**A target volume per atom among crystals that contain rubidium**

Which of 15 crystals that contain rubidium has a volume per atom of 20.073 Å³, within 0.900 Å³? The volume per atom is calculated with PBEsol in VASP for one candidate at a time.

For every candidate the mean atomic mass is already known, as listed below.

\begin{tabular}{lrr}
\hline
candidate & structure & mean atomic mass (u) \\
\hline
Rb2TaNbO6 & Fm-3m & 54.08 \\
CsRbPb2Br6 & P4/mmm & 111.22 \\
Rb2S & P6\_3/mmc & 67.67 \\
RbKLiInCl6 & F-43m & 45.90 \\
RbCdHCO3 & P-6m2 & 36.98 \\
Rb2IBrO6 & Cm & 47.37 \\
Rb2PtH4 & I4/mmm & 52.86 \\
Rb2CuSbCl6 & P-3m1 & 56.89 \\
Rb3KZnP2 & R3m & 60.40 \\
Rb2KTa3B2O12 & Amm2 & 48.32 \\
RbAsF6 & R-3 & 34.30 \\
RbBa4Sb3O & I4/mcm & 112.90 \\
Rb2YCuCl6 & Fm-3m & 53.61 \\
RbLi3I4 & Pm-3m & 76.74 \\
RbAlH4 & I-4m2 & 19.41 \\
\hline
\end{tabular}

Earlier results for crystals that contain rubidium show that those with a higher mean atomic mass mostly have a larger volume per atom, which guides the choice among these candidates. Calculated first, Rb2IBrO6 gives 17.767 Å³. Next, because the value is too low, comes Rb2YCuCl6, whose mean atomic mass of 53.61 u is higher. Its result is 26.274 Å³. Taking a straight line through the last two results, a mean atomic mass of about 49.06 u should meet the target. This makes Rb2KTa3B2O12, at 48.32 u, the next choice, and it gives 13.303 Å³. With the result below the target, Rb2PtH4 is chosen for its higher mean atomic mass of 52.86 u. It gives 20.255 Å³. The crystal thus meets the target within the tolerance, and the search ended.